**Search of crystals of space group R3 for a given longitudinal speed of sound**

Among 14 crystals of space group R3, one with a longitudinal speed of sound of 5.05 km/s, within 0.10 km/s, is sought. Candidates are calculated one at a time with MACE-MPA-0 in MACE 0.3.16.

The volume per atom of each candidate is known from earlier calculations:

| candidate | volume per atom (Å³) |
|---|---|
| Na2Li2Ta3NbO12 | 11.77 |
| InSnPS6 | 21.27 |
| Li4Ta3NbO12 | 10.91 |
| LiTiSnBiO6 | 12.38 |
| La2LuInO6 | 15.54 |
| InCuSn2O6 | 12.79 |
| Zr3Ge3N8 | 12.99 |
| ScRu2BiO6 | 12.33 |
| Zr3Si3N8 | 11.92 |
| Ru4Si3Ge | 13.55 |
| Zr3Sn3N8 | 15.96 |
| BaCo2SbAsO8 | 14.90 |
| CsLiBi2O6 | 15.69 |
| ScAlO3 | 10.26 |

For crystals of space group R3, earlier results link a larger volume per atom mostly to a lower longitudinal speed of sound. The search uses this to choose candidates. The search starts with LiTiSnBiO6, whose longitudinal speed of sound comes out as 5.28 km/s. The result is too high, so InCuSn2O6 follows, with a larger volume per atom of 12.79 Å³. It yields 5.11 km/s. With the result inside the tolerance of the target, this crystal is the one sought. The search took two runs.